Calculations with UPET, using PET-MAD-S 1.6+D3(BJ), are performed candidate by candidate in order to find which of 11 crystals of space group R-3m that contain selenium has a mean nearest-neighbour distance of 2.896 Å, within 0.009 Å. The table below gives the mean atomic mass of each candidate, which is known in advance.

```
candidate,mean atomic mass (u)
Bi2TeSe2,141
Bi4Te3Se3,146
Bi2Se2S,122
Bi2Te2Se,150
Sb2Se3,96
NaInSe2,74
Bi2Se3,131
Sb2Te2Se,116
Sb2TeSe2,106
BSe,45
ZnBi2Se4,114
```

In earlier results for crystals of space group R-3m that contain selenium, the mean atomic masses and mean nearest-neighbour distances have mostly risen together, a higher mean atomic mass usually meaning a larger mean nearest-neighbour distance. The selection follows this pattern.

First in line is Bi2Se2S, with a calculated mean nearest-neighbour distance of 2.867 Å. To raise the result, a candidate with a higher mean atomic mass is needed, and Bi2Se3 (131 u) is calculated next, giving 2.893 Å. This is the crystal that was looked for, and no further candidates need be examined.